Target: a minimum optical phonon frequency of 54 cm⁻¹, give or take 2 cm⁻¹. Candidates: 13 crystals of space group P3m1. Method: PET-OMAD-S in UPET 0.3.1, one crystal per run.

Here is the volume per atom of each candidate, known from earlier calculations:

```
candidate    volume per atom (Å³)
In3Sb2P                      31.4
YAl2Ga3N6                    12.0
LuCuS2                       18.7
HfTa4WC6                     11.0
Zn3Cd3TeS5                   23.3
AlGa3In2N6                   12.6
TiTa2MoC2                    13.0
CdHgS2                       25.0
Zn3HgTe2Se2                  26.7
CaZn2BiAs                    23.4
In3SbPN                      24.4
Li2Ga2SnAs                   19.2
InBiTe                       30.6
```

Earlier results on crystals of space group P3m1 link the two properties. Where the volume per atom is larger, the minimum optical phonon frequency is mostly lower, and this guides which candidate to try.

The first run, for HfTa4WC6, gives 62 cm⁻¹. Too high, so we go to a larger volume per atom: TiTa2MoC2 (13.0 Å³), which gives 51 cm⁻¹. Linear estimate from the last two results: a volume per atom of about 12.5 Å³. The closest remaining candidate is AlGa3In2N6 (12.6 Å³). Result: 54 cm⁻¹. This crystal meets the condition, and the search ends here.